To determine the share of Te replaced by Se at which GeSnTe2 (Pm) attains a volume per atom of 29.39 Å³, within 0.20 Å³, a series of PBE calculations was carried out in GPAW. Only the settings 0, 25, 50, 75 and 100 % can be examined, as the runs are restricted to these values.

The first calculation, at 75 %, gives 27.85 Å³. This is too low, and a single run does not show in which direction to move, so a second calculation is made at 25 %. It gives 30.26 Å³. Drawing a straight line through the last two points suggests a setting of about 43 %. The calculation at 50 %, the nearest possible value, gives 29.25 Å³. This is close enough to the target of 29.39 Å³, and the search ended after three runs.

The runs described above are listed in the following table in the order in which they were carried out.

```
share replaced (%),volume per atom (Å³)
75,27.85
25,30.26
50,29.25
```